## Finding the biaxial strain in the (0001) plane that gives GaInSb2 (P3m1) the right volume per atom

This search looks for the biaxial strain in the (0001) plane that brings the volume per atom of GaInSb2 (P3m1) to 30.221 Å³, to within 0.090 Å³, using LDA in VASP 6.6.1. Runs are available at -2, -1, 0, +1 and +2 % and at no other settings.

At 0 %, the opening run comes out at 30.704 Å³. So far the result is too high. Physics offers a guide here: stretching a crystal usually gives it more volume. Following that hint, the next run uses -2 % and yields 29.784 Å³.

A linear estimate from the last two runs points to roughly -1.0 %, so the next run uses the nearest available setting, -1 %, and yields 30.240 Å³. With that, the target of 30.221 Å³ is met within the tolerance, and three runs turned out to be enough.